To find a crystal with a formation energy of -2.9151 eV/atom (tolerance 0.1000 eV/atom) among 8 crystals that contain aluminium, we calculated candidates individually with WC in SIESTA. Known values of the mean atomic mass for all candidates are given in the following table.

```
candidate     structure  mean atomic mass (u)
LaAlO3             R-3c                  42.8
AlInSbAs             Pm                  84.6
AlBiO3              R3c                  56.8
Al3Cu        Cu3Au type                  36.1
AlInTe3             R-3                 104.9
NbAlO4             P2/c                  30.6
Y2ScAlO6           C2/m                  34.6
Al3Ga3As2P4          Cm                  47.0
```

Earlier results for crystals that contain aluminium show that those with a higher mean atomic mass mostly have a higher formation energy, and this trend guided the choice of candidates.

1. Starting with AlInSbAs, we obtain a formation energy of -0.1889 eV/atom.
2. Being too high, the value calls for a lower mean atomic mass. For Al3Cu, with 36.1 u, the result is -0.0316 eV/atom.
3. For Al3Cu, the value departs from the target despite the rule of thumb, showing that the mean atomic mass is not all that matters. We proceeded with the search. Next, NbAlO4 was chosen for its lower mean atomic mass of 30.6 u, since the previous value was too high. It yields -2.9189 eV/atom.

With this result within the tolerance, the crystal meets the target of -2.9151 eV/atom, and no further candidates were examined.